**Which value of the pressure gives CdCl2 (R-3m) the required mean nearest-neighbour distance**

In this exercise we ask at which pressure the mean nearest-neighbour distance of CdCl2 (R-3m) reaches 2.5968 Å, within 0.0050 Å. We answer it with PET-MAD-S 1.6+D3(BJ) calculations in UPET. Keep in mind that results can be obtained for 0, 1.5, 3 and 6 GPa only, so those are the settings we can check.

Run one is at 0 GPa and yields 2.6391 Å. The current value is too high, and pressure usually brings the atoms closer together. Both together point to 3 GPa as the next setting. Running it gives 2.6063 Å. The last step went the right way but not far enough, so we go further to 6 GPa. This gives 2.5805 Å. The target of 2.5968 Å lies between the results for 3 GPa and 6 GPa, which are neighbours among the available settings, but neither result is within the tolerance. The closest is 3 GPa, with 2.6063 Å. A straight line between the two results would reach the target at about 4.1 GPa.

To keep track of the steps, the following table gives each run in turn, starting with the first.

| pressure (GPa) | mean nearest-neighbour distance (Å) |
|---|---|
| 0 | 2.6391 |
| 3 | 2.6063 |
| 6 | 2.5805 |